The question is at which share of In replaced by Ga the lattice parameter c of Al2In3Sb5 (Imm2) reaches 6.47 Å, within 0.01 Å. Calculations with PBE in VASP answer it. Each run must use one of the settings 0, 33.3, 66.7 and 100 %.

A first calculation at 66.7 % yields 6.30 Å. The result is too low. A second point is needed to find the direction. At 33.3 % the value is 6.38 Å.

The direction was right, the step too short. A run at 0 % goes further. The result is 6.47 Å. The tolerance is met. The search is complete after three runs.

Table of runs, in order of calculation:

| share replaced (%) | c (Å) |
|---|---|
| 66.7 | 6.30 |
| 33.3 | 6.38 |
| 0 | 6.47 |